Calculations with MS2 in VASP are made, one candidate after another, to find which of 14 crystals that contain germanium reaches a mean nearest-neighbour distance of 1.7067 Å within 0.0300 Å.

The following table gives the mean atomic mass of every candidate, which is available beforehand:

```
candidate,mean atomic mass (u)
Pd2SiGe (P4mm),78.4
TiGe (zinc blende),60.2
Ge4TeS3 (Pm-3m),64.3
Si7GeSn2 (Imm2),50.7
Pd2Pt2Si3Ge (Pm),95.0
ZrGeO4 (Pmn2_1),38.0
Ba2HfGeO6 (P4/mmm),62.2
HfSi2GeO8 (I-4m2),36.3
ZrTaSiGe (Pmm2),93.2
Cs2PtGe2 (P-3m1),121.2
Si3Ge5 (P3m1),55.9
Si4Ge4SnC (R3m),53.4
Si3Ge4C (P3m1),48.3
TaGe (rock salt),126.8
```

Among crystals that contain germanium, a higher mean atomic mass has generally gone together with a larger mean nearest-neighbour distance in earlier results, and the search makes use of this.

The first candidate is Si4Ge4SnC, for which the mean nearest-neighbour distance comes out as 2.2813 Å. As the result exceeds the target, the next candidate should have a lower mean atomic mass. ZrGeO4, with 38.0 u, gives 1.9515 Å. A lower mean atomic mass is called for, as the last value was too high. For HfSi2GeO8, with a mean atomic mass of 36.3 u, the calculation gives 1.6928 Å. This value agrees with the target of 1.7067 Å within the tolerance, so this crystal is the one sought.